Adjustment of the density of Ba3In2O6 (I4/mmm) through the biaxial strain in the (001) plane

Calculations with PBEsol, performed in VASP, are used to find the biaxial strain in the (001) plane that brings the density of Ba3In2O6 (I4/mmm) to 6.654 g/cm³ within 0.010 g/cm³. Only the settings -2.4, -1.6, -0.8 and 0 % could be sampled in the runs.

The search is started at 0 %, which yields 6.519 g/cm³. Because stretching a crystal usually lowers its density, and the current value is too low, the search was moved to −0.8 %. There, 6.583 g/cm³ was obtained.

The straight line through the two latest values crosses the target at roughly −1.69 %. Accordingly, −1.6 % is chosen as the nearest available setting, and 6.648 g/cm³ is obtained. This result meets the target within the tolerance. The search was accordingly concluded, three runs having been made in all.